Choosing among crystals with the rock-salt structure by minimum direct gap

Among 11 crystals with the rock-salt structure, which one has a minimum direct gap of 1.21 eV, to within 0.30 eV? Each candidate is calculated in turn with GLLB-SC, using GPAW. The geometries come from an earlier relaxation with PBE. The mean atomic mass needs no calculation, as it is known for all candidates. It is shown in the table below.

| candidate | mean atomic mass (u) |
|---|---|
| LiBr | 43.4 |
| MgTe | 76.0 |
| CaS | 36.1 |
| LiF | 13.0 |
| PbS | 119.6 |
| MgO | 20.2 |
| AgI | 117.4 |
| PbTe | 167.4 |
| NaH | 12.0 |
| LiH | 4.0 |
| YN | 51.5 |

For crystals with the rock-salt structure, previous calculations suggest that as the mean atomic mass rises, the minimum direct gap tends to fall. We choose the next candidate on that basis. The first candidate is AgI, whose minimum direct gap comes out at 2.77 eV. This is too high, so the next candidate should have a higher mean atomic mass: PbS, with 119.6 u. It gives 1.25 eV. That is within the tolerance, so the search ends here after two runs.